The goal is a maximum zone-centre phonon frequency without LO shift of 589 cm⁻¹, within 20 cm⁻¹, found among 12 crystals of three elements. The maximum zone-centre phonon frequency without LO shift of each candidate is calculated in turn with MACE-MPA-0 in MACE 0.3.16. We have the mean nearest-neighbour distance for all candidates from earlier calculations. They are listed here.

```
candidate          mean nearest-neighbour distance (Å)
ZrHf3N4 (Imm2)                                  2.2622
Hf2MoSi6 (I4/mmm)                               2.6195
InB4Sb5 (R3m)                                   2.3580
YInAu2 (Heusler)                                3.0401
LiZn2O3 (C2/c)                                  2.0820
ScZnTl (P6_3/mmc)                               2.8331
Zr3HfO8 (P1)                                    2.1016
ZrAu4S4 (I-42m)                                 2.5335
MgAuP (Pnma)                                    2.5320
TaPdSi (P-62m)                                  2.4977
Ni3Si2Ge (Pmmn)                                 2.3668
NiAgPt2 (R-3m)                                  2.6574
```

In earlier results for crystals of three elements, the maximum zone-centre phonon frequency without LO shift was mostly lower where the mean nearest-neighbour distance was larger. This helps decide which candidate to try. First up is TaPdSi, with a maximum zone-centre phonon frequency without LO shift of 368 cm⁻¹. That is too low, so next is a crystal with a smaller mean nearest-neighbour distance. This is Zr3HfO8, at 2.1016 Å, and it gives 674 cm⁻¹. The linear estimate is a mean nearest-neighbour distance of about 2.2116 Å. ZrHf3N4, whose mean nearest-neighbour distance is 2.2622 Å, comes nearest and gives 594 cm⁻¹. This is the one. No further candidates are needed.